At what biaxial strain in the (0001) plane does the in-plane stress of VC (WC type) reach -12.605 GPa, to within 1.000 GPa? We answer this with r2SCAN calculations in VASP. Since calculations could be done at -2, -1, +1 and +2 % only, the question must be answered among these values.

The search opens with a run at +1 %, which gives 5.805 GPa. At present the result is too high. We know that more stretching needs more tensile stress, and this points towards -2 %. That setting gives -12.886 GPa. Since this is within the tolerance of the target value, the search is complete after two runs. If we interpolate between the runs, we find that precisely -12.605 GPa corresponds to about -1.95 %.